### Searching among crystals that contain cadmium for a crystal with a chosen minimum direct gap

Which of 13 crystals that contain cadmium has a minimum direct gap of 1.4 eV, to within 0.1 eV? The minimum direct gap is calculated for one candidate after another with LDA in the unnamed code.

Known values of mean atomic mass for the candidates are collected below.

| candidate | structure | mean atomic mass (u) |
|---|---|---|
| CdCN2 | R-3m | 38.11 |
| Zn5CdS6 | P3m1 | 52.64 |
| CdTiO3 | R-3 | 41.65 |
| MgCdS2 | I-42d | 50.21 |
| Cd2HgSeS2 | Cm | 94.75 |
| ScInCdO4 | R3m | 48.03 |
| Zn3BeCd4Te8 | Pm | 104.72 |
| Zn5CdTe6 | P3m1 | 100.41 |
| AlInCdO4 | R3m | 45.46 |
| HfCd2SnO6 | C2/m | 61.80 |
| MgCdSe2 | I-42d | 73.66 |
| Zn5CdTe6 | C222 | 100.41 |
| In2CdSiO6 | I4/m | 46.61 |

For crystals that contain cadmium, earlier results indicate that minimum direct gap mostly falls where mean atomic mass is higher. The search uses this to pick candidates.

1. Starting with Cd2HgSeS2, the calculation gives 0.2 eV.
2. Since the result is too low, HfCd2SnO6 is chosen next for its lower mean atomic mass of 61.80 u, and it gives 2.0 eV.
3. Joining the last two results by a straight line gives a mean atomic mass of about 72.78 u. MgCdSe2, with 73.66 u, is nearest among those left and yields 1.5 eV.

The search is complete after three runs, since this crystal meets the target.